A search of crystals that contain aluminium for a target estimated Vickers hardness

Our question is which of 10 crystals that contain aluminium has an estimated Vickers hardness equal to 5.44 GPa, within a tolerance of 0.10 GPa. We answer it by calculating one candidate at a time, with LDA in CP2K.

The table below lists the formation energy of each candidate, as known from earlier calculations.

```
candidate           formation energy (eV/atom)
Al2GaSbAs2 (P3m1)                       −0.306
Al7AsP6 (R3m)                           −0.614
AlGa2In3Sb6 (P31m)                      −0.105
Al2AsP (P-4m2)                          −0.562
GaAlSb2 (Pmn2_1)                        −0.162
Al3AsP2 (P3m1)                          −0.585
Al2GaInSb4 (P-4m2)                      −0.153
Al2GaIn3P6 (P3m1)                       −0.362
Al3AsP2 (I-4m2)                         −0.585
AlAs (zinc blende)                      −0.501
```

It helps to know a trend seen in earlier results for crystals that contain aluminium: a higher formation energy usually comes with a lower estimated Vickers hardness. We rely on this trend when picking candidates.

We begin with Al7AsP6. Its estimated Vickers hardness comes out as 7.31 GPa. This is too high, so we next choose a crystal with a higher formation energy: Al2GaSbAs2, whose formation energy is −0.306 eV/atom. It gives 5.72 GPa. Since the value is too high, the next candidate should have a higher formation energy. We take GaAlSb2 (−0.162 eV/atom) and find 4.95 GPa. At this point the search has no crystal to propose. With 5.44 GPa as the goal, the results so far and the rule we followed indicate a formation energy between −0.306 eV/atom and −0.162 eV/atom for the wanted crystal. None of the remaining candidates has a value in that range. For reference, the closest result was that of Al2GaSbAs2, at 5.72 GPa.